We want the lattice parameter b of Ga2CdAs2 (Cmmm) to come to 19.296 Å, give or take 0.030 Å, by changing the pressure. Each run is a calculation with PBE+D3(BJ) in the unnamed code. Only the following settings are available for runs: 0, 2, 4 and 6 GPa.

A first calculation at 6 GPa yields 19.141 Å. Our current result is too low. We know that pressure usually shortens the lattice parameters, and this tells us to move to 4 GPa. There the value is 19.284 Å. Since this is within the tolerance, the search is finished after two runs.